This section searches for the pressure that brings the lattice parameter c of B2PN (P3m1) to 4.873 Å, to within 0.001 Å, using revPBE calculations in GPAW 26.7.0. The choice is limited to 0, 1.5, 3 and 4.5 GPa, since these are the only settings at which runs can be made.

The result of the first run, at 0 GPa, is 4.891 Å.

It is known that pressure usually shortens the lattice parameters. As the value obtained so far is too high, the search moves to 3 GPa, and the result there is 4.873 Å. The target, 4.873 Å, is reached within the tolerance, so the search ends.